This section searches for the thickness of a film with (110) faces that brings the mean nearest-neighbour distance of ZrN (rock salt) to 2.1983 Å, to within 0.0030 Å, using PET-OMAD-S calculations in UPET 0.3.1. For this question the available settings are 6.5, 8.1, 9.8 and 11.4 Å. No other values can be computed.

Starting at 8.1 Å, the calculation gives 2.1791 Å. This lies below the target. To see which way the value moves, a second run is made at 11.4 Å, which gives 2.2049 Å.

Since the results at 8.1 Å and 11.4 Å are on opposite sides of the target, a run at 9.8 Å, which lies in between, follows. It gives 2.1979 Å. The result lies within the tolerance, and the search stops here.